The density of Ga7InSe4S4 (Cm) is to be brought to 4.654 g/cm³, within 0.005 g/cm³, by choosing the strain along [010] under uniaxial stress. Calculations use PBE+D3(BJ) in VASP. Only the settings -2, -1, 0, +1 and +2 % are available for calculation.

Starting at 0 %, the result is 4.599 g/cm³. The last result was too low. The relevant physical fact is that stretching a crystal usually lowers its density. Accordingly, -1 % was chosen next. This run gave 4.628 g/cm³. The last two runs, joined by a straight line, point to about -1.9 %. The closest available setting, -2 %, gives 4.655 g/cm³. The deviation from 4.654 g/cm³ is within the tolerance. In total, the search took three runs.